## Screening crystals of four elements for a specified maximum zone-centre phonon frequency without LO shift

The task is to find, among 14 crystals of four elements, a crystal with a maximum zone-centre phonon frequency without LO shift of 382.8 cm⁻¹ within 20.0 cm⁻¹. We use MACE-MPA-0 in MACE 0.3.16 and treat the candidates one by one. Previous calculations provide the mean nearest-neighbour distance of all candidates, and the following table summarizes them.

| candidate | mean nearest-neighbour distance (Å) |
|---|---|
| ZnPbSeS (Pmm2) | 2.5456 |
| CoPbSO (Cmcm) | 2.2410 |
| TiSiGeO6 (P2) | 1.6892 |
| BaSc2ZrO6 (P2_1/c) | 2.0632 |
| Ba4Zr5PbO15 (P4/mmm) | 2.2954 |
| NaScSn2O6 (C2/m) | 2.0421 |
| BaSrSn2Se6 (Imm2) | 2.8286 |
| Cd5PbSe4S2 (Cm) | 2.6571 |
| Mg2GeS2O2 (Cm) | 2.0269 |
| LaRuBi2O6 (R3) | 2.1650 |
| Al2Co2CuPt (P-4m2) | 2.4659 |
| CoNi6PtSi4 (Pm) | 2.3236 |
| ScHf4AlN2 (P-6m2) | 2.4493 |
| TiAl2PbO6 (I-42m) | 1.9923 |

The choice of the next candidate follows a trend seen in earlier results for crystals of four elements: a larger mean nearest-neighbour distance mostly comes with a lower maximum zone-centre phonon frequency without LO shift.

For LaRuBi2O6, our first candidate, the calculation yields 534.2 cm⁻¹. Too high a value calls for a larger mean nearest-neighbour distance. With 2.3236 Å, CoNi6PtSi4 fits, and its calculation yields 370.1 cm⁻¹. This is the crystal the search looks for, and the search ends after two runs.